## A target band gap among crystals that contain selenium

The question is which of 10 crystals that contain selenium reaches a band gap of 2.852 eV, to within 0.090 eV. Each candidate is calculated in turn using r2SCAN in GPAW 26.7.0. The table below lists the formation energy of every candidate, taken from earlier calculations.

\begin{tabular}{lr}
\hline
candidate & formation energy (eV/atom) \\
\hline
SnPbSeS (R3m) & -0.53 \\
Ge3TeSe2 (P2/m) & -0.08 \\
SrAl2B2Se7 (R32) & -0.75 \\
Bi5Sb3Se12 (Pm) & -0.36 \\
PdSeS (P2\_13) & -0.27 \\
PdPtSe4 (Pca2\_1) & -0.23 \\
Hg3PbSe4 (P-43m) & -0.29 \\
Cd3Te2Se (C222) & -0.52 \\
CuBSeS (P-4) & -0.31 \\
CdSeO4 (Pmn2\_1) & -0.96 \\
\hline
\end{tabular}

Among crystals that contain selenium, a higher formation energy has mostly come with a smaller band gap in earlier results. The search used this to decide which candidate to try.

The first candidate is CuBSeS, and its band gap comes out as 1.831 eV. This is too low, so a crystal with a lower formation energy is next: SnPbSeS, whose formation energy is −0.53 eV/atom. It gives 0.247 eV. SnPbSeS moves the result away from the target instead of closer, so other factors besides the formation energy matter. The search goes on. Since the value is too low, the next candidate is CdSeO4, with a lower formation energy of −0.96 eV/atom. Its result is 2.891 eV. The search stopped here, since this crystal gives the required value within the tolerance.